# Finding a target lattice parameter a among crystals with the cubic perovskite structure

Out of 13 crystals with the cubic perovskite structure, we want one whose lattice parameter a comes to 4.988 Å, with a tolerance of 0.090 Å. The lattice parameter a is computed with MACE-MPA-0 in MACE 0.3.16, one candidate after another. We already know the mean atomic mass of all candidates. Here it is:

| candidate | mean atomic mass (u) |
|---|---|
| CsPbI3 | 144.2 |
| KCaI3 | 92.0 |
| LaAlO3 | 42.8 |
| InPbO3 | 74.0 |
| SrHfS3 | 72.5 |
| BaSnO3 | 60.8 |
| ScAlO3 | 24.0 |
| LaGaO3 | 51.3 |
| SrGeSe3 | 79.4 |
| CaVO3 | 27.8 |
| RbTaO3 | 62.9 |
| KCdI3 | 106.4 |
| HfCdO3 | 67.8 |

For crystals with the cubic perovskite structure, earlier results suggest that the mean atomic mass and the lattice parameter a rise together: a higher mean atomic mass mostly means a larger lattice parameter a. The choice of candidate follows this rule.

Our first candidate, LaGaO3, gives a lattice parameter a of 3.912 Å. That is too low, so we move to a crystal with a higher mean atomic mass: KCaI3, at 92.0 u. It gives 6.182 Å. The last two results give a linear estimate of about 70.6 u for the mean atomic mass. Of the crystals still left, SrHfS3 is closest at 72.5 u. Its result is 4.965 Å. This is the one we were looking for, found after three runs.